ZrTi3O8 (C222): the share of Ti replaced by Hf required for a given density

The share of Ti replaced by Hf at which the density of ZrTi3O8 (C222) reaches 4.0 g/cm³, within 0.2 g/cm³, was determined by calculations with PBE in VASP 6.6.1. Calculations are restricted to the settings 0, 33.3, 66.7 and 100 %, and no others can be run.

The search was started at 33.3 %, where 5.2 g/cm³ was obtained.

Too high a value was obtained, and one run does not show which way to go. A second run at 0 % gave 4.0 g/cm³.

The target of 4.0 g/cm³ is met within the tolerance, so no further runs were needed.